Let me now determine at which strain along [001] under uniaxial stress the transverse strain of KF (rock salt) equals 0.34 % to within 0.03 %. I calculate it with PBEsol, running Quantum ESPRESSO 7.5. Runs are possible at -2, -1, +1 and +2 %, and at no other settings.

At +1 % I obtain -0.19 %.

So far the result is too low, and I know that a crystal that is stretched in one direction usually shrinks across it. That points me to -2 %. It gives 0.35 %. This is near enough to 0.34 %, and the search is finished.